The question now is at which strain along [110] under uniaxial stress the uniaxial stress of NaLaHfSnO6 (I-4) reaches -4.3 GPa, to within 0.4 GPa. I answer it with r2SCAN calculations in VASP. Runs are possible at -1.6, -0.8, +0.8 and +1.6 %, and at no other settings.

To start, I take +1.6 % and get 3.8 GPa. Since the value is too high and more stretching needs more tensile stress, I shift to +0.8 %. The result there is 2.0 GPa. A linear estimate based on the last two runs points to about -2.00 %. At -1.6 %, the nearest available setting, the result is -4.3 GPa. This is close enough. The answer is -1.6 %, where the value is -4.3 GPa.